# Finding the strain along [100] under uniaxial stress that gives Al3Co (P4/mmm) the wanted maximum zone-centre phonon frequency without LO shift

We want to find the strain along [100] under uniaxial stress at which Al3Co (P4/mmm) has a maximum zone-centre phonon frequency without LO shift of 303.22 cm⁻¹, within 0.40 cm⁻¹. The runs are done with PBE in GPAW. Keep in mind that calculations are available only at -1.2, 0, +1.2 and +2.4 %, so the answer has to be one of these settings.

A first run at +1.2 % gives 306.48 cm⁻¹.

Too high. To learn which direction helps, we make a second run at +2.4 % and obtain 303.24 cm⁻¹.

This meets the target of 303.22 cm⁻¹ within the tolerance, so no further runs are needed.